Finding the biaxial strain in the (001) plane that gives NiPtSiGe (Pm) a chosen volume per atom

At which biaxial strain in the (001) plane does the volume per atom of NiPtSiGe (Pm) reach 14.477 Å³, within 0.040 Å³? Calculations with PBE in GPAW answer this. The choice is limited to -1.5, 0, +1.5 and +3 %, since these are the only settings at which runs can be made.

At 0 %, the first run yields 14.592 Å³. Here the value is too high, and stretching a crystal usually gives it more volume. This points to −1.5 % as the next setting, which yields 14.388 Å³. The target of 14.477 Å³ falls between the results for −1.5 % and 0 %, which are adjacent settings, and neither result is close enough. Of the two, −1.5 % comes nearest with 14.388 Å³. Interpolating linearly, the target would be met at roughly −0.8 %.